Which of 9 crystals of space group P4_2/nmc has a band gap of 2.97 eV, within 0.20 eV? Candidates were calculated one at a time with r2SCAN in GPAW 26.7.0. For all candidates the mean atomic mass was known in advance:

```
candidate  mean atomic mass (u)
Zn3As2                    69.20
SnO2                      50.24
Cd3As2                    97.41
ZrO2                      41.07
Zn3P2                     51.62
HfO2                      70.16
Mg3As2                    44.55
TiO2                      26.62
Zn3Sb2                    87.93
```

Previous results for crystals of space group P4_2/nmc indicated that the band gap mostly fell as the mean atomic mass rose, those with a higher mean atomic mass having a smaller band gap. The search followed this.

The first candidate was Cd3As2, with a band gap of 0.00 eV. The result was too low. Next came Zn3As2, with a lower mean atomic mass of 69.20 u, which gave 0.23 eV. Since the value fell short of the target, Mg3As2, with its lower mean atomic mass of 44.55 u, was taken next, giving 1.71 eV. This was too low, so a crystal with a lower mean atomic mass came next: TiO2, whose mean atomic mass was 26.62 u. It gave 2.92 eV. That result was within the tolerance, and the search among the crystals ended with this one.